We search 11 crystals of three elements for one with a minimum direct gap of 0.6 eV to within 0.1 eV, running TPSS calculations in VASP 6.6.1 one candidate at a time. All calculations start from structures relaxed earlier with PBE.

The candidates and their mean atomic mass, which is known in advance, are as follows.

| candidate | mean atomic mass (u) |
|---|---|
| SiGeO4 (C222_1) | 27 |
| CdPbI4 (P4/mmm) | 138 |
| GaInO3 (R32) | 47 |
| MgSiN2 (I-42d) | 20 |
| Zn4SeS3 (P3m1) | 55 |
| Hf2Si3C5 (P3m1) | 50 |
| Sc4InN5 (R-3m) | 36 |
| SiGe5N8 (Pm) | 36 |
| TaAlO4 (Cmc2_1) | 45 |
| Mg2SeS (P-4m2) | 40 |
| Zn2TeSe (R3m) | 84 |

Among crystals of three elements, a higher mean atomic mass has mostly gone with a smaller minimum direct gap in earlier results, which helps us decide what to try.

1. The first candidate is Hf2Si3C5, with a minimum direct gap of 1.1 eV.
2. With the result above the target, the next choice is Zn2TeSe, which has a higher mean atomic mass of 84 u. Its result is 0.7 eV.

This is close enough, so the search ends with this crystal after two runs.